### Matching a wanted minimum direct gap within crystals that contain selenium

Among 11 crystals that contain selenium, we look for one with a minimum direct gap of 2.8 eV, within 0.1 eV. Each candidate is calculated in turn with rSCAN in GPAW. Previous calculations supply the following values of formation energy:

```json
[
  {"candidate": "Be2SeS", "structure": "P-4m2", "formation energy (eV/atom)": -1.091},
  {"candidate": "MgZnSe2", "structure": "P3m1", "formation energy (eV/atom)": -1.144},
  {"candidate": "CdSe", "structure": "NiAs type", "formation energy (eV/atom)": -0.606},
  {"candidate": "CdSe", "structure": "zinc blende", "formation energy (eV/atom)": -0.750},
  {"candidate": "ZrSeO", "structure": "half-Heusler", "formation energy (eV/atom)": -1.679},
  {"candidate": "CsLiSe", "structure": "P4/nmm", "formation energy (eV/atom)": -1.347},
  {"candidate": "ZnSe", "structure": "wurtzite", "formation energy (eV/atom)": -0.846},
  {"candidate": "KLiSe", "structure": "P4/nmm", "formation energy (eV/atom)": -1.389},
  {"candidate": "Zn3Te2Se", "structure": "P3m1", "formation energy (eV/atom)": -0.635},
  {"candidate": "MgZn2Se3", "structure": "P3m1", "formation energy (eV/atom)": -1.042},
  {"candidate": "PbSe", "structure": "rock salt", "formation energy (eV/atom)": -0.666}
]
```

For crystals that contain selenium, previous calculations show a trend: as the formation energy rises, the minimum direct gap mostly falls. A higher formation energy therefore suggests a smaller minimum direct gap.

For PbSe, calculated first, the result is 0.6 eV. The result is below the target. We turn to KLiSe, whose formation energy is lower at -1.389 eV/atom, and obtain 3.2 eV. The last two results, joined by a straight line, reach the target at a formation energy of about -1.278 eV/atom. Next comes CsLiSe, the closest left at -1.347 eV/atom, which gives 2.8 eV. Its value matches the target of 2.8 eV within the tolerance, so this is the crystal the search looked for.